# Finding the biaxial strain in the (0001) plane at which NiAs2O6 (P-31m) reaches a target band gap

Finding the biaxial strain in the (0001) plane at which the band gap of NiAs2O6 (P-31m) is 1.086 eV, within 0.006 eV, took several PW91 calculations in SIESTA, which I describe below. I should add that the structures used here had already been relaxed with PBE. Bear in mind that the calculations can be set up at -1, 0, +1 and +2 % and at no other settings.

To begin with I tried 0 %, which gave 1.050 eV.

The value was too low. A single run says nothing about the direction, so the second run went to -1 %, where the result was 1.087 eV.

Since this lies within the tolerance, the search was complete after two runs.